The aim here is a bulk modulus of 68.0 GPa for ZnSe (zinc blende), accurate to 0.4 GPa, and the setting to vary is the pressure. All runs use PBEsol in Quantum ESPRESSO 7.5. We should keep in mind that runs can only be made at the following settings: 0, 0.5, 1 and 2 GPa.

A first run at 0 GPa yields 66.0 GPa. The first run used a setting at one end of the available range, and its value came out too low. Only settings on one side remain, so the next run uses 1 GPa. It gives 70.5 GPa. From a linear estimate based on the last two runs, the target should lie near 0.44 GPa. The run at 0.5 GPa, as close as the settings allow, gives 68.2 GPa. The value at 0.5 GPa, 68.2 GPa, meets the target of 68.0 GPa, so we stop after three runs.